Search over biaxial strain in the (100) plane for a chosen density of MnFeNi6 (P4/mmm)

This search sought the biaxial strain in the (100) plane giving MnFeNi6 (P4/mmm) a density of 8.428 g/cm³, within 0.006 g/cm³. All runs used MACE-MPA-0 with MACE. Runs were possible only at 0, +0.5, +1 and +1.5 %.

The first run, at 0 %, gave 8.503 g/cm³.
The last value came out too high. As stretching a crystal usually lowers its density, the appropriate side was clear, and +1 % produced 8.424 g/cm³.
As this lay within the tolerance, the search stopped here, having used two runs.
Between the runs, 8.428 g/cm³ itself corresponded to about +0.949 %, by interpolation.